# Selecting crystals of three elements by formation energy

The task is to identify which of 12 crystals of three elements has a formation energy within 0.10 eV/atom of -0.61 eV/atom, calculating the formation energy with PBEsol in the unnamed code for one candidate at a time. Already available is the mean atomic mass of every candidate, as shown below.

| candidate | structure | mean atomic mass (u) |
|---|---|---|
| GaIn5N6 | P31m | 60.7 |
| HfVN2 | R3m | 64.4 |
| Ca3Ta2O8 | R-3m | 46.9 |
| ZnSnO3 | R3c | 46.4 |
| Cd6Se5S | P3m1 | 91.8 |
| Ag2Au3Sn | C2/m | 154.2 |
| Zn3Pt3Ge2 | Pm | 115.8 |
| TiC3O8 | C2 | 17.7 |
| LaScP | I4/mmm | 71.6 |
| ZrV3N4 | Pm-3m | 37.5 |
| InGeB | P6_3/mmc | 66.1 |
| GaInF6 | R-3 | 37.3 |

Earlier results show a trend for crystals of three elements. Those whose mean atomic mass is higher mostly have a higher formation energy, and this guides the selection. The search begins with Ag2Au3Sn, which gives -0.06 eV/atom. That is too high, so a crystal with a lower mean atomic mass comes next: Zn3Pt3Ge2, with a mean atomic mass of 115.8 u. It gives -0.34 eV/atom. Linear estimate from the last two results: a mean atomic mass of about 78.8 u. Nearest remaining candidate: LaScP (71.6 u). Result: -1.09 eV/atom. The last two results, on a straight line, place the target near a mean atomic mass of 99.9 u. We take Cd6Se5S, the closest of the rest at 91.8 u, and obtain -0.58 eV/atom. The search therefore ends: this is the crystal sought.